Calculations with PET-MAD-S 1.6, run in UPET, were set up to find the biaxial strain in the (001) plane at which the volume per atom of VAg3O4 (C2/c) reached 14.312 Å³, give or take 0.030 Å³. Only a fixed set of settings was available for the simulations: -1.5, 0, +1.5 and +3 %.

The initial run was made at 0 % and gave 14.486 Å³. The value so far was too high. Since stretching a crystal usually gives it more volume, the next run used −1.5 %, which gave 14.308 Å³.

That was close enough to 14.312 Å³, and the search ended after two runs. Between the runs, the precise target of 14.312 Å³ corresponded to roughly −1.47 %.